**Searching among crystals of space group C2/m for a crystal with a chosen formation energy**

Which of 12 crystals of space group C2/m has a formation energy of -0.9702 eV/atom, to within 0.0900 eV/atom? The formation energy is calculated for one candidate after another with PBEsol in VASP. Each candidate comes with a known mean atomic mass, listed here.

```
candidate   mean atomic mass (u)
LiAgF2                     38.20
TaW                       182.39
Ni2PtRh2Ru                103.23
AlCo2AgO4                  39.59
VO2                        27.65
BaMg2SbAs                  76.52
Ti5Te2Se2                  72.50
TiVSn2S8                   49.39
TaNbW2                    160.38
CoCu4                      62.62
Fe3Ni2Pd                   65.22
TaNbRuO6                   52.32
```

Earlier results for crystals of space group C2/m show that those with a higher mean atomic mass mostly have a higher formation energy. This guides the choice among the candidates.

Starting with Ni2PtRh2Ru, the calculation gives 0.0524 eV/atom. Too high. Next is TiVSn2S8, whose mean atomic mass of 49.39 u is lower, with a result of -0.6962 eV/atom. Next, VO2 is chosen, since its mean atomic mass of 27.65 u lies nearest to the 29.68 u given by a straight line through the last two results. It gives -2.4707 eV/atom. Since the result is too low, AlCo2AgO4 is chosen next for its higher mean atomic mass of 39.59 u, and it gives -1.0503 eV/atom. Here the result is within the tolerance around the target -0.9702 eV/atom, so this is the crystal sought.